At which biaxial strain in the (0001) plane does the band gap of ZnHgSn2O6 (R3) reach 0.337 eV, within 0.010 eV? We answer this with PBE calculations in VASP. We can run the calculation at -1.2, 0, +1.2 and +2.4 %, but not at any other setting.

We start at 0 % and obtain 0.553 eV.

Too high, but a single run does not tell us the direction. At +2.4 % the result is 0.335 eV.

This is within the tolerance, so the search stops here.

By interpolation, the setting for exactly 0.337 eV lies near +2.38 %.